Which share of W replaced by Ta gives WSiGe (Cm) a transverse speed of sound of 3.801 km/s? We accept results within 0.020 km/s. The calculations use MACE with MACE-MPA-0. Only a fixed set of settings can be used. These are 0, 25, 50 and 75 %.

We start at 75 %. The result is 3.344 km/s. The first run already sat at an end of the range and came out too low. So the search can only move in one direction. We try 50 % next. It gives 3.537 km/s.

By a straight line through the last two runs, the target lies near 16 %. The nearest setting is 25 %. It yields 3.657 km/s. The step helped, but too little. A run further on, at 0 %, gives 3.787 km/s. This meets the target. The search is over after four runs.